For Cd2TeSe (Cm), the strain along [010] under uniaxial stress yielding a transverse strain of 0.5 % to within 0.1 % is sought. r2SCAN calculations with GPAW are used for this purpose. The accessible settings were limited to -3, -1.5, +1.5 and +3 %, and no intermediate values were considered.

The first run, at +1.5 %, gives -0.5 %. The current value was too low. Given that a crystal that is stretched in one direction usually shrinks across it, a run at -3 % was carried out, and 1.0 % was found. Linear estimation based on the last two runs gives a setting of about -1.5 %. The run at -1.5 %, the closest available, results in 0.5 %. This result is within the tolerance, so the search was concluded.

All runs described above are listed in the table below in the order in which they were performed.

```
strain (%)  transverse strain (%)
1.5                          -0.5
-3                            1.0
-1.5                          0.5
```